For Cd3SeS2 (Imm2) we set out to find the thickness of a film with (100) faces at which its minimum direct gap reaches 1.89 eV, within 0.03 eV, by calculation with r2SCAN+D3(BJ) in the unnamed plane-wave code. Structural relaxation had already been carried out with r2SCAN before these values were calculated. The set of settings we were able to run comprises 4.2, 6.3, 8.4 and 10.4 Å and nothing else.

The first run, at 6.3 Å, gave 2.06 eV. The result lay too high. To learn which way to move, we ran a second calculation at 4.2 Å, giving 2.42 eV. Because the last step had led the wrong way, we reversed direction and ran at 8.4 Å, obtaining 1.99 eV. That step was in the right direction but fell short, and going on to 10.4 Å gave 1.87 eV. That is close enough to the target of 1.89 eV, and no further runs were needed.

To close this part of the report, the table below sets out each run in the order in which it was made.

```
thickness (Å),minimum direct gap (eV)
6.3,2.06
4.2,2.42
8.4,1.99
10.4,1.87
```